# Matching a target formation energy among crystals of space group P4/mmm

The question is which of the 17 crystals of space group P4/mmm reaches a formation energy of −1.9607 eV/atom within 0.1000 eV/atom. Each candidate gets its own calculation with PBEsol in VASP. The candidates and their mean nearest-neighbour distances from earlier calculations are listed in the table.

```json
[
  {"candidate": "Mn6ZnGeC2", "mean nearest-neighbour distance (Å)": 2.03},
  {"candidate": "NaHf2AlO6", "mean nearest-neighbour distance (Å)": 2.15},
  {"candidate": "TiNbC2", "mean nearest-neighbour distance (Å)": 2.19},
  {"candidate": "ScTa2AgO7", "mean nearest-neighbour distance (Å)": 2.07},
  {"candidate": "Al4CuIr", "mean nearest-neighbour distance (Å)": 2.54},
  {"candidate": "VCo4Ru5", "mean nearest-neighbour distance (Å)": 2.50},
  {"candidate": "AlFe3Co2", "mean nearest-neighbour distance (Å)": 2.43},
  {"candidate": "EuZrSO2", "mean nearest-neighbour distance (Å)": 2.32},
  {"candidate": "Tl2PBr", "mean nearest-neighbour distance (Å)": 3.20},
  {"candidate": "Sc2V2CuPd", "mean nearest-neighbour distance (Å)": 2.72},
  {"candidate": "In3IO4", "mean nearest-neighbour distance (Å)": 2.31},
  {"candidate": "Ta2Al8NiCu", "mean nearest-neighbour distance (Å)": 2.62},
  {"candidate": "Mn4Ga5Ni", "mean nearest-neighbour distance (Å)": 2.57},
  {"candidate": "Nd2FeIrO6", "mean nearest-neighbour distance (Å)": 2.07},
  {"candidate": "Nb2SnPbO6", "mean nearest-neighbour distance (Å)": 2.18},
  {"candidate": "Hf3TiN4", "mean nearest-neighbour distance (Å)": 2.17},
  {"candidate": "NaTlI2", "mean nearest-neighbour distance (Å)": 3.50}
]
```

Earlier results on crystals of space group P4/mmm give a trend. Where the mean nearest-neighbour distance is larger, the formation energy is mostly higher. The choice of candidate follows it.

First comes AlFe3Co2, with a formation energy of −0.1050 eV/atom. Since this exceeds the target, the search moves to a smaller mean nearest-neighbour distance. ScTa2AgO7 has 2.07 Å and gives −2.3360 eV/atom. Joining the last two results with a straight line gives a target mean nearest-neighbour distance of about 2.13 Å. Next is NaHf2AlO6, the closest left at 2.15 Å. It gives −2.5006 eV/atom. NaHf2AlO6 moved the result the wrong way despite its mean nearest-neighbour distance. The mean nearest-neighbour distance does not decide everything. The search continues. Since the result is below the target, we pick In3IO4 with its larger mean nearest-neighbour distance of 2.31 Å. That gives −1.2177 eV/atom. A straight line through the last two results puts the target at a mean nearest-neighbour distance of about 2.22 Å. Of the candidates left, TiNbC2 is closest, at 2.19 Å. It gives −0.8099 eV/atom. The result for TiNbC2 moved away from the target, against the rule of thumb. So the mean nearest-neighbour distance is not all that counts. The search goes on. Since the value is too high, Hf3TiN4 is chosen next for its smaller mean nearest-neighbour distance of 2.17 Å. It yields −1.9545 eV/atom. This crystal is the one sought. No further candidates need checking.